### Lattice parameter a of Si2Ge3Sn (Cm) as a function of share of Ge replaced by P

At what share of Ge replaced by P does the lattice parameter a of Si2Ge3Sn (Cm) come to 17.6528 Å, within 0.0050 Å? Calculations with PBEsol in the unnamed code answer this. Values exist only at 0, 4.17, 8.33 and 16.67 %, with no intermediate settings.

A first calculation at 8.33 % yields 17.4894 Å.
The result falls short of the target, and a single run fixes no direction, so a trial at 0 % is made, giving 17.6649 Å.
The runs at 0 % and 8.33 % enclose the target, and 4.17 %, lying between them, gives 17.6512 Å.
The target is reached at 4.17 %, with 17.6512 Å, after three runs.
The exact target of 17.6528 Å corresponds, by interpolation, to about 3.68 %.